Search among crystals that contain lithium by band gap

Sought is the one among 13 crystals that contain lithium whose band gap equals 5.591 eV within 0.200 eV. Each candidate is calculated in turn with WC using SIESTA. Geometries come from an earlier relaxation with PBEsol.

The mean atomic mass, already known, is listed for each candidate below.

| candidate | mean atomic mass (u) |
|---|---|
| LiNbAlBiO6 (Pm) | 43.2 |
| LiAlFe4Se8 (F-43m) | 63.5 |
| LiHg3 (P6_3/mmc) | 152.2 |
| BaLiGaP2 (I-4m2) | 55.2 |
| LiFePO4 (Pnma) | 22.5 |
| LiCo2Si (Heusler) | 38.2 |
| Li2Mg4CoAu (R-3m) | 45.9 |
| Li8SiO6 (P6_3cm) | 12.0 |
| LiScNbBiO6 (Pm) | 45.0 |
| Li4Mg2SiSn (Cmm2) | 27.9 |
| LiSiNO (Pca2_1) | 16.3 |
| LiIO3 (P6_3) | 36.4 |
| BaLi2Ga2 (I4/mmm) | 58.1 |

In earlier results for crystals that contain lithium, those with a higher mean atomic mass were mostly the ones with a smaller band gap. This is used to pick the next candidate.

The search begins with LiScNbBiO6, which gives 2.772 eV.

Since the result is too low, the next candidate has a lower mean atomic mass. LiSiNO, with 16.3 u, gives 5.456 eV.

With this crystal found, the search is complete after two runs.